Goal: a Drude plasma energy of 7.519 eV for AlNi (CsCl type), within 0.010 eV, by varying the pressure. All runs use r2SCAN in the unnamed code. The available settings are 0, 3, 6, 9 and 12 GPa. Runs at other settings are not possible.

Starting at 0 GPa, the result is 7.304 eV.

Result of the first run, at the edge of the range: too low. The search therefore moves to the only side left and runs 6 GPa, obtaining 7.420 eV.

The linear estimate from the last two runs is about 11.1 GPa. The next run uses the nearest available setting, 12 GPa, and gives 7.523 eV.

With this result inside the tolerance, the search for 7.519 eV is complete.